At which biaxial strain in the (001) plane does Al2Ga2As3P (P-4m2) have a minimum direct gap of 1.154 eV, within 0.005 eV? The calculations below, done with PBEsol in the unnamed plane-wave code, answer this. The setup allows runs at -1, -0.5, 0, +0.5 and +1 % and at no other settings.

The first setting is 0 %. The result is 1.125 eV. Too low. One point does not tell which way to move, so the next run is at -0.5 % and gives 1.139 eV. The linear estimate from the last two runs is about -1.04 %. The closest setting available is -1 %, giving 1.151 eV. That is close enough to 1.154 eV, so no further runs are needed.